## Worked example: the biaxial strain in the (11-20) plane at which CrTe (NiAs type) reaches a given mean nearest-neighbour distance

Here the biaxial strain in the (11-20) plane is varied until the mean nearest-neighbour distance of CrTe (NiAs type) lies within 0.0030 Å of 2.7784 Å. Every run uses PBEsol and the program GPAW. Only the settings -2.4, -1.2, 0, +1.2 and +2.4 % can be computed. Intermediate values are not available.

The opening run is made at 0 %, and it returns 2.7594 Å. Our value is too low at this stage. Since stretching a crystal usually moves its atoms apart, the next setting to try is +2.4 %, and it gives 2.7767 Å. This meets the target of 2.7784 Å within the tolerance, and the search ends after two runs.